Calculations with PBE in VASP serve to find the thickness of a hydrogen-capped film with (11-20) faces that brings the minimum direct gap of SnC (wurtzite) to 3.12 eV, to within 0.06 eV. Before these calculations, the geometries were relaxed with PBEsol. Calculations are available only at 5.3, 7.1, 8.9 and 10.7 Å, so the answer must be chosen from these settings.

The first run, at 10.7 Å, gives 1.95 eV. The value from the first run, made at a limiting setting, falls below the target. The search therefore continues on the only side left, where 7.1 Å gives 2.59 eV.

Moving on in the same direction to 5.3 Å gives 3.15 eV, since the previous step had not gone far enough. With this result inside the tolerance, the search stops.